The biaxial strain in the (0001) plane at which the mean nearest-neighbour distance of NbWCN (P3m1) reaches 2.2096 Å, within 0.0010 Å, was sought by calculations at the PBE level with Quantum ESPRESSO. For this search, computations are limited to the settings 0, +0.75, +1.5 and +2.25 %.

A first calculation was made at 0 %, yielding 2.2020 Å.

So far the result is too low. It is known that stretching a crystal usually moves its atoms apart. Accordingly, +0.75 % is chosen as the next setting, and 2.2095 Å is obtained.

This lies within the tolerance, and the search is ended.